Sought: the share of Cl replaced by Br that gives NaCl (rock salt) a Young's modulus of 30.95 GPa, within 0.40 GPa. All runs were made with PBEsol in GPAW 26.7.0. No settings other than 0, 25, 50, 75 and 100 % were considered in the calculations.

The value obtained in the first run, at 75 %, is 32.41 GPa.
The result lies above the target. To find the direction, a second run is performed at 50 %, which yields 34.36 GPa.
A linear estimate through the last two results gives about 94 %. The closest available setting, 100 %, is used next and yields 30.82 GPa.
The target 30.95 GPa is thereby reached within the tolerance, and no further runs were made.